The aim was a mean nearest-neighbour distance of 2.5810 Å for CoNiPtW (Pmmm), within 0.0030 Å, by adjusting the biaxial strain in the (001) plane. All runs were PBEsol calculations in VASP 6.6.1. The calculations can only be run at -0.8, 0, +0.8 and +1.6 %.

I started at 0 %, which gave 2.5616 Å.

Because stretching a crystal usually moves its atoms apart, a value that is too low tells you which side of the range to search. I therefore went to +1.6 % and got 2.6026 Å.

Drawing a straight line through the last two results gives about +0.76 % for the target. The closest setting I could use was +0.8 %, and there the result was 2.5821 Å.

That falls within the tolerance, so no further runs were needed.

For reference, here are all the runs described above, in the order I did them.

| strain (%) | mean nearest-neighbour distance (Å) |
|---|---|
| 0 | 2.5616 |
| 1.6 | 2.6026 |
| 0.8 | 2.5821 |